## Adjusting share of Si replaced by In to reach a chosen lattice parameter a in ZrHfTi2Si4 (Pm)

Which share of Si replaced by In brings the lattice parameter a of ZrHfTi2Si4 (Pm) to 5.16 Å, within 0.01 Å? Calculations with SevenNet-0, done in SevenNet 0.13.0, settle this. The available settings are 0, 6.25, 12.5 and 25 %. No other setting can be run.

Run 1 is at 25 %. It gives 5.30 Å. Run 1 was at an end of the available range. The value was too high. The search continues on the one remaining side. Setting 6.25 % gives 5.19 Å. The last two runs define a straight line. It meets the target near 1.1 %. The closest setting is 0 %, which gives 5.17 Å. This matches 5.16 Å within the tolerance. The search stops after three runs.